Search over 8 crystals that contain magnesium for a volume per atom of 11.9 Å³ within 0.6 Å³. Method: PBEsol in SIESTA 5.4.2, one candidate per run.

Candidates with their known mean atomic mass:

```
candidate           structure  mean atomic mass (u)
MgZn2Hg2S5               Imm2                  71.7
LaMg                CsCl type                  81.6
Ca2MgCdI2N2              Cmm2                  62.3
Mg2Ni3P                  R-3m                  42.6
MgHgSe10                 C2/m                  84.6
MgSnO3       cubic perovskite                  38.2
MgZnO2                 P4/mmm                  30.4
Mg5Te2S3                I-4m2                  47.3
```

Earlier results for crystals that contain magnesium show that those with a higher mean atomic mass mostly have a larger volume per atom. This guides the choice.

Start with Mg5Te2S3: 26.8 Å³. To come down, the search turns to a lower mean atomic mass: MgZnO2 (mean atomic mass 30.4 u) yields 9.6 Å³. A straight line through the last two results puts the target at a mean atomic mass of about 32.7 u. Nearest among those left is MgSnO3 (38.2 u), which gives 13.0 Å³. No remaining candidate lies in the required mean atomic mass window of 30.4 u to 38.2 u, which follows from the results and the rule that guided the search. The search therefore stops here, after three runs. Closest was MgSnO3, at 13.0 Å³.